This search aims to find the share of Pt replaced by Ni at which AuPdPt2 (Pmm2) attains a density of 16.41 g/cm³, to within 0.30 g/cm³, using PBE calculations in VASP. Because the runs could be performed only at 0, 25, 50, 75 and 100 %, the search for the wanted value is restricted to these settings.

The search opens with a run at 0 %, which gives 17.85 g/cm³.

With the first run at a limit of the range and its value too high, the search could move in one direction only. It turned next to 25 %, and the result was 16.58 g/cm³. The value is therefore acceptable, and the search concludes after two runs in total.